Biaxial strain in the (100) plane as a means of adjusting the mean nearest-neighbour distance of KZrCuS3 (Cmcm)

We sought the biaxial strain in the (100) plane at which the mean nearest-neighbour distance of KZrCuS3 (Cmcm) reaches 2.502 Å, within 0.001 Å, using CHGNet 0.3.0 calculations in the chgnet package. The accessible settings are restricted to -1, 0, +1 and +2 %.

The starting point was 0 %, which gave 2.510 Å.

So far the result is too high. It is known that stretching a crystal usually moves its atoms apart. The search therefore moves to -1 %. There the value is 2.502 Å.

This meets the tolerance. In total, the search required two runs.